**On the choice of strain along [110] under uniaxial stress that gives V5SiB2 (I4/mcm) a desired volume per atom**

We ask what strain along [110] under uniaxial stress brings the volume per atom of V5SiB2 (I4/mcm) to 11.16 Å³, allowing a deviation of 0.01 Å³. The answer is sought through calculations with PBE in the unnamed code. The search is confined to the settings -2, -1, 0, +1 and +2 %, since these are the only ones at which a run can be made.

At 0 %, the starting point, the result is 11.22 Å³. It is known that stretching a crystal usually gives it more volume. With the current value too high, this fixes the side on which the search must continue, and the run with -2 % returned 11.10 Å³. A straight line through the last two runs reaches the target at about -1.0 %. The nearest available setting is -1 %, which gives 11.16 Å³. This lies within the tolerance, and the search ends here.

Taken together, the runs form the sequence set out in the following table.

| strain (%) | volume per atom (Å³) |
|---|---|
| 0 | 11.22 |
| -2 | 11.10 |
| -1 | 11.16 |